Which of 8 crystals that contain zinc has a band gap of 0.252 eV, within 0.050 eV? The band gap is calculated with PBEsol+U in VASP 6.6.1, one candidate at a time. Previously calculated mean nearest-neighbour distance per candidate:

| candidate | mean nearest-neighbour distance (Å) |
|---|---|
| Li2ZnSiSe2S2 (C2) | 2.261 |
| Mg3Zn3SeS5 (P3m1) | 2.353 |
| Mg5ZnO6 (C2/m) | 2.095 |
| Mg2ZnHgTe4 (I-42m) | 2.691 |
| MgZnO2 (P-6m2) | 1.974 |
| Mg2ZnHgTe2S2 (Fmm2) | 2.476 |
| ZnPbTe2 (P-4m2) | 2.763 |
| ZnAlPSe (R3m) | 2.358 |

Guide for the search: among crystals that contain zinc, the mean nearest-neighbour distance and the band gap have mostly moved in opposite directions in earlier results, a larger mean nearest-neighbour distance going with a smaller band gap.

The first crystal calculated is MgZnO2, giving 2.168 eV. Going to a larger mean nearest-neighbour distance because the value is too high: Mg2ZnHgTe2S2, mean nearest-neighbour distance 2.476 Å, result 0.950 eV. Result above target. Next candidate Mg2ZnHgTe4, whose mean nearest-neighbour distance of 2.691 Å is larger. It gives 1.060 eV. This went the wrong way. Mg2ZnHgTe4 does not follow the rule, so there is more to it than the mean nearest-neighbour distance. Search continues. Result above target. Next candidate ZnPbTe2, whose mean nearest-neighbour distance of 2.763 Å is larger. It gives 0.247 eV. Match found: this is the crystal that was looked for. Search closed.